To find the strain along a shortest lattice vector under uniaxial stress at which the mean nearest-neighbour distance of MoS2 (single layer) comes to 2.3883 Å, give or take 0.0004 Å, I did a series of PBEsol runs in GPAW. I have 0, +0.75, +1.5 and +3 % to choose from when setting up runs, and nothing in between.

I began with 0 % and got 2.3914 Å. The next run uses +0.75 % and gives 2.3892 Å. I chose it because the first run, made at the extreme setting, gave a result that was too high, so only settings on one side were left. Right direction, not far enough yet. Next is +1.5 %, giving 2.3871 Å. Result of the search: no setting fits. 2.3883 Å falls between the results for the neighbouring settings +0.75 % and +1.5 %, outside the tolerance of both. Closest is +0.75 % (2.3892 Å). A straight line through the two results crosses the target at about +1.07 %.